Calculations with PBE+D3(BJ) in GPAW 26.7.0 are used to find out which strain along [11-20] under uniaxial stress brings the uniaxial stress of WSeS (P-3m1) to -1.77 GPa, to within 0.30 GPa. Only a fixed set of settings is available for the runs, namely -1.5, -0.75, +0.75 and +1.5 %.

Starting at +1.5 %, the calculated value is 3.02 GPa.
At this stage the value is too high. Since more stretching needs more tensile stress, the search moved to +0.75 %, and the calculation there gave 1.54 GPa.
From the last two runs, a straight line would reach the target near -0.93 %. Since the nearest available setting is -0.75 %, the next run uses it and gives -1.73 GPa.
This meets the target of -1.77 GPa within the tolerance, and the search ends.